Which of these 14 crystals that contain lanthanum has a bulk modulus of 121.7 GPa, within 5.0 GPa? We find out by calculating one candidate after another with MACE-MPA-0 in MACE.

For every candidate, the formation energy is available from earlier calculations. They are listed below.

```
candidate     structure  formation energy (eV/atom)
LaTlSe2            R-3m                     -1.4724
LaLuTaAsO8           Cm                     -2.8595
LaMg2Mn          P4/mmm                      0.1428
LaLuSc2O6            R3                     -3.5751
LaZn3O4           P-43m                     -1.8723
La3Al2Ga2Cl          Cm                     -0.9070
LaInRh2Sn          I4mm                     -0.6112
LaAl2BiO6            R3                     -2.8367
NaLaHf2O6          Cmmm                     -3.4099
LiLaSn2O6        P4/mmm                     -2.1886
La2LuAlO6            Pm                     -3.4882
La2Mn3Ir3Ge4       P2/m                     -0.4913
LaScSi2O7            C2                     -3.3480
CaLa2HfO6        P2_1/c                     -3.5896
```

The choice is guided by earlier results for crystals that contain lanthanum, in which a higher formation energy mostly meant a lower bulk modulus.

Starting with LaMg2Mn, we get a bulk modulus of 32.2 GPa. The result is below the target, so we move to a lower formation energy. LiLaSn2O6 has -2.1886 eV/atom and gives 151.1 GPa. A straight line through the last two results puts the target at a formation energy of about -1.6121 eV/atom. Of the candidates left, LaTlSe2 comes nearest, at -1.4724 eV/atom, and gives 34.5 GPa. A linear estimate puts the required formation energy at about -2.0080 eV/atom. Among the remaining crystals LaZn3O4, at -1.8723 eV/atom, is nearest. Its result is 99.8 GPa. After four runs, the search ends without a match. The rule behind the search, together with the results, puts the formation energy of the wanted crystal between -2.1886 eV/atom and -1.8723 eV/atom, and no candidate we have not yet tried lies in that interval. The nearest result was for LaZn3O4, with 99.8 GPa.